The question for SnS2 (CdI2 type) is which biaxial strain in the (0001) plane puts its mean nearest-neighbour distance at 2.5707 Å, allowing 0.0010 Å either way. We find out with PET-MAD-S 1.6+D3(BJ) calculations in UPET. The settings available for the runs were -1, -0.5, 0, +0.5 and +1 %, and no others.

The search begins at +1 %, with a result of 2.5805 Å.
The value so far is too high. Since stretching a crystal usually moves its atoms apart, the next setting should lie on the side that corrects this, so we try +0.5 %, which gives 2.5754 Å.
From the last two runs, a linear estimate gives about +0.04 %. We take the nearest available setting, 0 %, and obtain 2.5704 Å.
That is close enough to the target of 2.5707 Å, and the search stops after three runs.